For CoSi2 (fluorite), the aim is to locate the shear strain between [001] and [110] at which the minimum optical phonon frequency equals 335 cm⁻¹ within 1 cm⁻¹. The runs below were done with LDA in CP2K 2026.2. Calculations for this entry are available only at 0, +1.5, +3 and +4.5 %.

The opening run is made at 0 % and comes out at 342 cm⁻¹. Too high at the extreme setting, so the next run moves inward. At +3 % the result is 335 cm⁻¹. This result lies within the tolerance, and the search ends.